# Screening crystals of four elements for a target effective hole mass

Task: find which of 12 crystals of four elements has an effective hole mass of 0.645 mₑ, within 0.080 mₑ. Effective hole mass is calculated one candidate at a time with PBEsol in VASP. The minimum direct gap of each candidate is known from earlier calculations and is listed below.

| candidate | structure | minimum direct gap (eV) |
|---|---|---|
| Cs2SnPbCl6 | P4/mmm | 1.1 |
| Sc2AlGaN4 | Cm | 1.4 |
| CaTi2PbO6 | Cmcm | 1.2 |
| Sr2SeSO6 | Pm | 3.7 |
| Mg3Cd3SeS5 | Cm | 1.8 |
| TaNbBi2O8 | P2/c | 3.3 |
| YNbSi2O8 | I-4 | 2.8 |
| ZrHf2TiO8 | Cmmm | 2.6 |
| Li3TaTe2Se2 | Cmm2 | 2.3 |
| Zn4SiSn3P8 | C2 | 1.2 |
| SrZr2PbO6 | R3m | 3.7 |
| Rb2GaInSe4 | I-42m | 1.9 |

Among crystals of four elements, a larger minimum direct gap has mostly gone with a larger effective hole mass in earlier results. The search uses this to choose candidates. ZrHf2TiO8 is calculated first and gives 2.089 mₑ. CaTi2PbO6 follows, chosen for its smaller minimum direct gap of 1.2 eV. Result: 0.506 mₑ. The last two results, joined by a straight line, point to a minimum direct gap of about 1.3 eV. Next is Sc2AlGaN4 (1.4 eV): 0.426 mₑ. For Sc2AlGaN4, the result departs from the target despite its minimum direct gap. The search goes on. To raise the value, Mg3Cd3SeS5 (minimum direct gap 1.8 eV, so larger) is tried: 0.466 mₑ. Rb2GaInSe4 follows, chosen for its larger minimum direct gap of 1.9 eV. Result: 0.570 mₑ. That meets the target within the tolerance. This crystal is the one sought, and the search ends here.